Pressure and the density of Cs2CaSnBr6 (P4/mmm)

This search looked for the pressure that brought the density of Cs2CaSnBr6 (P4/mmm) to 4.081 g/cm³, within 0.020 g/cm³, using PBE calculations in Quantum ESPRESSO. The calculations could be set up only at the following settings: 0, 0.5, 1 and 2 GPa.

The first run, at 0 GPa, gave 3.758 g/cm³. The value so far was too low. Since pressure raises the density, the next run used 1 GPa, which gave 3.936 g/cm³. The straight line through the two latest points met the target at about 1.81 GPa. At 2 GPa, the nearest available setting, the result was 4.090 g/cm³. This met the target within the tolerance. In all, three runs were made.